Searching over biaxial strain in the (0001) plane for a target mean nearest-neighbour distance in NbSi5C6 (P3m1)

The aim here is to find the biaxial strain in the (0001) plane that gives NbSi5C6 (P3m1) a mean nearest-neighbour distance of 1.9144 Å, within 0.0007 Å. I ran the calculations with r2SCAN in the unnamed plane-wave code. The settings are limited to -1.6, -0.8, 0, +0.8 and +1.6 %, so any run has to use one of them.

I started at 0 %, which gave 1.9074 Å.

At this point the result was too low. It is known that stretching a crystal usually moves its atoms apart, and that told me which side to search on. The next setting was +0.8 %, with a result of 1.9128 Å.

Closer, but not yet there. Going further, to +1.6 %, gave 1.9165 Å.

No setting met the tolerance. The target of 1.9144 Å lies between the results for +0.8 % and +1.6 %, which are neighbouring settings, but neither result is close enough. The closer of the two is +0.8 %, at 1.9128 Å. A straight line between the two results reaches the target at about +1.15 %.